# Searching among sheets that contain tin for a chosen electron affinity

The question here is which of 8 sheets that contain tin has an electron affinity of 4.56 eV, to within 0.03 eV. I calculated the electron affinity of the candidates one after another with LDA, using PySCF 2.15.1. The structures used here had been relaxed with rev-vdW-DF2 in advance.

Table 1 lists the band gap of each candidate, taken from earlier calculations.

```
candidate                      form  band gap (eV)
PbSnS2                     2 layers            1.1
Sn2SeS                 single layer            1.1
GeSnTe2                single layer            0.7
Sn2AsBr                    2 layers            0.4
Sn4TeSe2S                  2 layers            0.4
SnSb2Te4    turned 180°, Te over Te            0.6
GeSnBi4Te8             single layer            0.7
SnPbO2                     4 layers            0.8
```

Earlier results for sheets that contain tin show that those with a larger band gap mostly have a smaller electron affinity. I used this trend to guide the choice of candidates.

The first candidate was SnPbO2, for which I obtained an electron affinity of 4.28 eV. This is too low, so I turned to a crystal with a smaller band gap: GeSnTe2, whose band gap is 0.7 eV. It gave 4.02 eV. With GeSnTe2, the value went the wrong way, despite the rule of thumb. I conclude that the band gap is not all that counts, and I continued with the remaining candidates. Since the result is below the target, the next candidate was Sn2AsBr, with a smaller band gap of 0.4 eV. This gave 5.15 eV. Drawing a straight line through the two most recent points, I expect the target at a band gap of roughly 0.6 eV. I therefore calculated SnSb2Te4, whose band gap of 0.6 eV is the closest left, and obtained 4.54 eV. This matches the target of 4.56 eV within the tolerance, so the search ended here after four runs.